The objective was a maximum gap near the Fermi level of 2.9 eV (tolerance 0.1 eV) for AlGaO3 (C2/m), adjusted through the share of O replaced by Cl. Runs were done in Quantum ESPRESSO with PBEsol. Only the settings 0, 5.56, 8.33 and 16.67 % were available for runs.

At 0 %, the initial run yielded 3.2 eV. The search started from an end setting, where the value was found to be too high. This left settings on one side only. 5.56 % followed and yielded 2.7 eV. Although 2.9 eV fell between the results for 0 % and 5.56 %, neither was within the tolerance, and these two settings were adjacent. The closest run was 5.56 %, which gave 2.7 eV. By linear interpolation, the target corresponded to about 3.3 %.